Dependence of the mean nearest-neighbour distance of In2SeS (single layer) on biaxial strain in its plane

For In2SeS (single layer), the biaxial strain in its plane is sought that gives a mean nearest-neighbour distance of 2.5897 Å to within 0.0020 Å. Each setting is evaluated with PBE in CP2K. Because the runs were restricted to -1.5, 0, +1.5 and +3 %, intermediate settings are not considered here.

The search begins at 0 %, where the result is 2.6031 Å.

Given that stretching a crystal usually moves its atoms apart, and that the present value is too high, the setting −1.5 % follows. Its result is 2.5889 Å.

With this value inside the tolerance, no further runs are needed.

An interpolation between the calculated points places exactly 2.5897 Å at about −1.42 %.